Among 12 crystals of space group I-42m, one with a band gap of 1.78 eV, within 0.20 eV, is sought. Calculations with WC in FLEUR are run one candidate at a time. Before these calculations, the structures had been relaxed with PBEsol.

All candidates have a known mean atomic mass. The table gives these values.

| candidate | mean atomic mass (u) |
|---|---|
| AlCd2AgTe4 | 108.8 |
| ZrHf3O8 | 62.9 |
| Cu2ZnSnSe4 | 78.4 |
| LaYGa2O6 | 46.3 |
| BaSrZr2O6 | 50.3 |
| ZnCu2GeSe4 | 72.6 |
| KLaTi2O6 | 37.0 |
| AlCd2AuTe4 | 119.9 |
| BaSrHf2O6 | 67.8 |
| ZrSn3O8 | 47.9 |
| CaCu2SiTe4 | 88.2 |
| NaLaTi2O6 | 35.4 |

Earlier results for crystals of space group I-42m show a trend. Those with a higher mean atomic mass mostly have a smaller band gap. We use this to guide the choice.

The search begins with Cu2ZnSnSe4. Its band gap is 0.00 eV. Too low. A crystal with a lower mean atomic mass is next. ZrSn3O8 has 47.9 u and gives 1.83 eV. The result is close enough to the target of 1.78 eV. This crystal is the answer, found after two runs.